The aim is to find the strain along [110] under uniaxial stress at which the volume per atom of ZnS (zinc blende) comes to 20.033 Å³, within 0.010 Å³, using PBE calculations in Quantum ESPRESSO. Calculations can be carried out only at the following settings: -2.4, -1.6, -0.8 and 0 %.

Starting at 0 %, the result is 20.252 Å³. So far the result is too high, and stretching a crystal usually gives it more volume. This points to −1.6 % as the next setting, which yields 20.111 Å³. Using a straight line through the last two runs, the estimate is about −2.49 %. The nearest setting, −2.4 %, yields 20.030 Å³. Here the result falls within the tolerance, which concludes the search.